Choice of number of layers for a target band gap in CdBr2 (R-3m)

The question is which number of layers gives CdBr2 (R-3m) a band gap of 2.602 eV, allowing a deviation of 0.020 eV. I answer it with Quantum ESPRESSO, at the LDA level. Before these calculations I relaxed the crystal structures with a different method, r2SCAN+D3(BJ). The available settings are limited to 1, 2, 3 and 5 layers. No other settings can be run.

A first calculation at 3 layers yields 2.688 eV.

That is too high, and one run does not show which way to go, so I make a second run at 5 layers. It gives 2.594 eV.

With this value inside the tolerance, the search is complete after two runs.